The question was which pressure gave AlPt (P2_13) a change in volume per atom of −5.05 %, within 0.20 %. It was answered with calculations using r2SCAN in GPAW. The set of settings at which runs could be made was restricted to 3, 6, 9 and 12 GPa.

The first run, at 6 GPa, gave −2.76 %. As the value exceeded the target and one run could not show the direction, a second run was made at 9 GPa. It returned −4.00 %. Following a straight line through the last two points, the target was expected at about 11.5 GPa. The next run, at 12 GPa, gave −5.15 %. This was within the tolerance of the target, and the search ended after three runs.

The complete set of runs, in the order they were submitted, is given in the table that follows.

\begin{tabular}{lr}
\hline
pressure (GPa) & change in volume (\%) \\
\hline
6 & -2.76 \\
9 & -4.00 \\
12 & -5.15 \\
\hline
\end{tabular}